The target is a lattice parameter a of 3.887 Å for HfTiO4 (I-4m2). A deviation of up to 0.003 Å is acceptable. We change the pressure and calculate with PBE in VASP. Only the following settings can be chosen for a run: 0, 5, 10 and 15 GPa.

Let us start with 0 GPa. The result is 3.911 Å. The current value is too high. Here the physics helps, since pressure usually shortens the lattice parameters. The next setting is therefore 10 GPa. It gives 3.871 Å. Draw a straight line through the last two runs. It reaches the target at about 6.0 GPa. The nearest available setting is 5 GPa, which gives 3.888 Å. That is what we wanted. The target of 3.887 Å is reached within the tolerance, and the search ends after three runs.

Here are all the runs from this text, one per row, in the order they were made.

```
pressure (GPa)  a (Å)
0               3.911
10              3.871
5               3.888
```